### Band gap across crystals that contain magnesium: a targeted search

Among 12 crystals that contain magnesium, one is sought whose band gap lies within 0.100 eV of 4.522 eV. Each candidate is calculated in turn with evGW0@PBEsol in VASP. Structural relaxation preceded these calculations and was done with r2SCAN. Known mean atomic mass of the candidates:

| candidate | structure | mean atomic mass (u) |
|---|---|---|
| MgBeSe2 | P-4m2 | 47.8 |
| MgCd3S4 | I-42m | 61.2 |
| MgO | CsCl type | 20.2 |
| CaMg3Se4 | Cm | 53.6 |
| MgSn2O3 | P3m1 | 51.6 |
| MgO | zinc blende | 20.2 |
| MgO | rock salt | 20.2 |
| Mg3BeSe4 | P-43m | 49.7 |
| Mg2SeS | I-42d | 39.9 |
| MgZn2O3 | P3m1 | 33.8 |
| MgSe | zinc blende | 51.6 |
| MgBe3Se4 | P-43m | 45.9 |

Within crystals that contain magnesium, the mean atomic mass and the band gap have so far tended to move in opposite directions, those with a higher mean atomic mass mostly having a smaller band gap. This informs the selection. The search starts with MgO (rock salt), which gives 7.748 eV. This is too high, so a crystal with a higher mean atomic mass is taken next: MgSn2O3, with 51.6 u. It gives 2.314 eV. A straight line through the last two results puts the target at a mean atomic mass of about 38.8 u. Of the remaining candidates, Mg2SeS (39.9 u) comes nearest, and it gives 4.567 eV. The search stops at Mg2SeS, whose result of 4.567 eV meets the target. Total: three runs.